This section finds the biaxial strain in the (11-20) plane giving Zr3HfMo2N6 (P-3m1) a mean nearest-neighbour distance of 2.2389 Å, within 0.0010 Å, using PBEsol calculations in VASP. No runs are provided outside the set -1, -0.5, 0, +0.5 and +1 %.

Run 1: 0 %, result 2.2298 Å. The current value is too low. Since stretching a crystal usually moves its atoms apart, the next setting is +0.5 %, which gives 2.2343 Å. A linear estimate based on the last two runs gives +1.01 %. The closest available setting is +1 %. It yields 2.2389 Å. This value meets the target within the tolerance, and the search is finished after three runs.